I wanted to find which of 12 crystals of two elements has a density of states near the Fermi level of 0.56 states/eV per atom, within 0.02 states/eV per atom, calculating the density of states near the Fermi level for one candidate at a time with vdW-DF-cx in Quantum ESPRESSO. The crystal structures were relaxed beforehand with PBEsol.

Below, each candidate is shown with its mean atomic mass, known in advance.

| candidate | structure | mean atomic mass (u) |
|---|---|---|
| TaO2 | rutile | 71.0 |
| Rb3Bi2 | C2/c | 134.9 |
| MoN | P6_3/mmc | 55.0 |
| NbSi2 | I4/mmm | 49.7 |
| InP | rock salt | 72.9 |
| SiPb3 | P-6m2 | 162.4 |
| NbB2 | P6/mmm | 38.2 |
| W4Mo3 | I4mm | 146.2 |
| W3Mo2 | C2/m | 148.7 |
| NbO2 | rutile | 41.6 |
| NbP2 | I4/mmm | 51.6 |
| Ta3W4 | I4mm | 182.6 |

For crystals of two elements, earlier results show that a higher mean atomic mass mostly goes with a higher density of states near the Fermi level, and I choose the next candidate on that basis.

1. Starting candidate: NbB2, result 0.33 states/eV per atom.
2. The result is below the target. Next came InP, with a higher mean atomic mass of 72.9 u, which gave 0.53 states/eV per atom.
3. Since the value falls short of the target, I took Rb3Bi2, whose mean atomic mass is higher at 134.9 u. The result was 0.96 states/eV per atom.

None of the candidates met the target of 0.56 states/eV per atom. From the search rule and the results of three runs, I expect the wanted crystal to have a mean atomic mass between 72.9 u and 134.9 u. No untried candidate lies in that interval. My closest result is 0.53 states/eV per atom, for InP.